For In2WO6 (P4_2/mnm), we searched for the biaxial strain in the (001) plane at which the density equals 7.57 g/cm³ to within 0.02 g/cm³, using PBE as implemented in the unnamed plane-wave code. Only the settings -2, -1, 0, +1 and +2 % are accessible in these calculations.

We started at 0 %, which gives 7.37 g/cm³. At this point the value is too low. It is known that stretching a crystal usually lowers its density. Following this, we chose -2 %, which gives 7.57 g/cm³. This is within the tolerance of the target, and the search ends here.